## Screening of crystals of space group I4/mcm for a given Debye temperature

Calculations with SevenNet-l3i5 in SevenNet are used to find which of 11 crystals of space group I4/mcm has a Debye temperature of 201.71 K to within 10.00 K, treating one candidate at a time.

For each candidate, the volume per atom has already been calculated. The values are as follows.

| candidate | volume per atom (Å³) |
|---|---|
| FePb2 | 22.3 |
| WAs2 | 17.0 |
| In2Ni | 18.7 |
| Ba3HfO5 | 19.5 |
| RbO3 | 20.0 |
| Al5Co | 15.6 |
| MnSi2 | 12.5 |
| W5SiB2 | 12.9 |
| Th2Al | 28.2 |
| Al5Ru | 16.8 |
| Al5Ni | 15.7 |

For crystals of space group I4/mcm, the Debye temperature is mostly lower where the volume per atom is larger, according to earlier results. This relation informs the selection.

The first crystal taken up is Al5Ni, and its Debye temperature is found to be 397.91 K. The result lies above the target. Moving to a larger volume per atom, the next candidate is RbO3 (20.0 Å³), which gives 193.67 K. This crystal is therefore the one sought, and the search ends here.